Goal: a volume per atom of 18.1 Å³, within 0.7 Å³. Candidates: 12 crystals of space group P3m1. Method: PBEsol in GPAW 26.7.0, one candidate per run.

The table below gives the mean atomic mass of all candidates. These values are known beforehand.

| candidate | mean atomic mass (u) |
|---|---|
| Ge3Sn5Pb4 | 136.7 |
| CdSiCS | 46.1 |
| Zn3Cd3Se5S | 80.0 |
| CaZnO2 | 34.4 |
| In3As2P | 87.5 |
| SrMgCuBi2 | 118.7 |
| Fe6Si3SnPb2 | 79.4 |
| HfWB | 124.4 |
| CsKHfF6 | 51.6 |
| AlCoCuIr | 85.4 |
| Cd2HgTe2S | 118.8 |
| BeGeBi2 | 124.9 |

In crystals of space group P3m1, mean atomic mass and volume per atom mostly rise together: a higher mean atomic mass goes with a larger volume per atom. Earlier results show this, and we use it here.

1. First candidate: BeGeBi2. Result: 27.5 Å³.
2. The result is above the target. Next: a crystal with a lower mean atomic mass, namely Zn3Cd3Se5S (80.0 u). Result: 24.5 Å³.
3. Above the target. Next candidate: CsKHfF6, with a lower mean atomic mass of 51.6 u. Result: 17.9 Å³.

So this is the crystal we were looking for.